### Finding the strain along [100] under uniaxial stress that sets the density of TaNbN (Cm)

We wish to know the strain along [100] under uniaxial stress at which the density of TaNbN (Cm) comes to 11.75 g/cm³, give or take 0.01 g/cm³. Calculations with PBE, carried out in VASP, will settle the question. It should be borne in mind that the computations are limited to -0.8, 0, +0.8 and +1.6 %.

We begin at -0.8 % and obtain 11.83 g/cm³. It is known that stretching a crystal usually lowers its density. With the present result too high, that points us towards +0.8 %, and the calculation there gives 11.75 g/cm³. That result is close enough to the target of 11.75 g/cm³, and the search ends after two runs.